**A search of crystals that contain titanium for a target volume per atom**

In this example we ask which of 15 crystals that contain titanium has a volume per atom of 9.06 Å³, within 0.20 Å³. The volume per atom is calculated for one candidate at a time, using MACE-MPA-0 in MACE.

To guide the search we use the mean atomic mass, which is known for each candidate and shown in the following table.

```
candidate	structure	mean atomic mass (u)
Ti2SiPbO6	P4/mmm	42.7
La2Ti2SO5	P4/mmm	48.6
HfTi2Nb3C5N	Cm	52.3
TiCrC2	R-3m	31.0
BaCaTi2O6	Imm2	36.9
Ti2NbN3	Immm	38.4
HfTi2C3	I4/mmm	51.7
BaSrZrTiO6	P4/nmm	46.0
HfTiPb3O7	I4mm	80.0
HfTi2Pb3O9	P4mm	69.3
TiAl6Mo	P4/mmm	38.2
Ti2VCrC4	C2/m	30.8
Ti2NbMo3	Cmmm	79.4
SrTi2SnO6	Fm-3m	39.8
Ti2Al5Ru	P4/mmm	41.5
```

To choose among the candidates, we can draw on earlier results for crystals that contain titanium. In these, crystals with a higher mean atomic mass mostly have a larger volume per atom.

We begin with HfTi2Nb3C5N. Its volume per atom comes out as 11.08 Å³. This is too high, so we next choose a crystal with a lower mean atomic mass: Ti2NbN3, whose mean atomic mass is 38.4 u. It gives 9.98 Å³. Because this is too high, the next run is for TiCrC2, a crystal with a lower mean atomic mass (31.0 u). It yields 8.91 Å³. Since the value lies within the tolerance, this is the crystal we set out to find. In total the search required three runs.